**Finding the biaxial strain in the (001) plane that gives GeSnSe3S (Pm) its wanted volume per atom**

For GeSnSe3S (Pm), we search for the biaxial strain in the (001) plane that brings the volume per atom to 23.14 Å³, within 0.01 Å³. Each run uses PBE+D3(BJ) in GPAW. Only the settings 0, +0.8, +1.6 and +2.4 % are available for a run, and the search stays within them.

We start at 0 % and obtain 23.04 Å³.

At this point the value is too low. The next run uses +0.8 %, because stretching a crystal usually gives it more volume, and it gives 23.14 Å³.

The search ends here, since the result matches 23.14 Å³ within the tolerance.